Searching among crystals of four elements for a crystal with a chosen transverse speed of sound

Among 13 crystals of four elements, one with a transverse speed of sound of 3.5 km/s within 0.1 km/s is sought. The calculations use MACE-MPA-0 in MACE, one candidate at a time.

Earlier calculations already provide volume per atom for all candidates, summarised in this table.

| candidate | structure | volume per atom (Å³) |
|---|---|---|
| AlGa3InSb5 | Imm2 | 31.0 |
| Y2GaInS6 | P-6m2 | 24.1 |
| ScInSi2O7 | C2/c | 12.2 |
| KHf2TiO6 | Fm-3m | 13.8 |
| ZrHfSnO6 | P3m1 | 11.2 |
| AlCuSn2O6 | R3 | 11.3 |
| YTaSiGe | Pmc2_1 | 18.5 |
| Co3NiPtRu5 | P4mm | 12.9 |
| Li4ZnRh2Pb | R3m | 15.2 |
| AlAgAs2P2 | C2 | 21.6 |
| Li8SiSnO8 | Amm2 | 10.3 |
| Al6InSb5P2 | R3m | 27.7 |
| AlIn2AsP2 | I-4m2 | 25.3 |

For crystals of four elements, earlier results indicate that transverse speed of sound mostly falls where volume per atom is larger. The search uses this to pick candidates.

The search begins with AlIn2AsP2, which gives 2.7 km/s.

Since the result is too low, YTaSiGe is chosen next for its smaller volume per atom of 18.5 Å³, and it gives 3.0 km/s.

The value lies below the target. A candidate with a smaller volume per atom is needed. Co3NiPtRu5, at 12.9 Å³, gives 3.3 km/s.

Too low. Next is ZrHfSnO6, whose volume per atom of 11.2 Å³ is smaller, with a result of 3.4 km/s.

Being within the tolerance, this crystal concludes the search.